A search over the biaxial strain in the (0001) plane for a wanted minimum direct gap of MoSe2 (P6_3/mmc)

The aim of this experiment is to find the biaxial strain in the (0001) plane at which MoSe2 (P6_3/mmc) has a minimum direct gap of 1.529 eV, with a tolerance of 0.030 eV. The runs use PBE+D3(BJ) in GPAW. We can perform runs at -1.5, 0, +1.5 and +3 %, but at no other settings.

We begin at 0 %, which yields 1.445 eV. A second run at +1.5 % is needed, as the value is too low and one point alone cannot show which way to go. It yields 1.308 eV. Assuming a straight-line dependence through the last two runs, the target would be met at about −0.9 %. At −1.5 %, the nearest available setting, the result is 1.594 eV. The search ends without a match. Between −1.5 % and 0 % there is no further setting, and the target of 1.529 eV lies between their results. Neither is close enough. The nearer result belongs to −1.5 %, namely 1.594 eV. Interpolating linearly, the target would be reached at about −0.8 %.